Lattice parameter a of NbCu2 (P6_422) as a function of pressure

The question considered here is at which pressure the lattice parameter a of NbCu2 (P6_422) reaches 4.5638 Å, to within 0.0020 Å. It is answered by calculations with PET-MAD-S 1.6 in UPET. It should be understood that results can be obtained solely at 0, 1.5, 3 and 4.5 GPa.

Starting at 3 GPa, one obtains 4.5380 Å. The value obtained so far is too low. Since pressure usually shortens the lattice parameters, the next run is made at 1.5 GPa, which gives 4.5501 Å.

Drawing a straight line through the two most recent results, one expects the target at roughly -0.2 GPa. At 0 GPa, the nearest setting to this, the value is 4.5626 Å. This value lies within the tolerance, so no further runs are needed.

The following table gives all runs in the order in which they were made.

| pressure (GPa) | a (Å) |
|---|---|
| 3 | 4.5380 |
| 1.5 | 4.5501 |
| 0 | 4.5626 |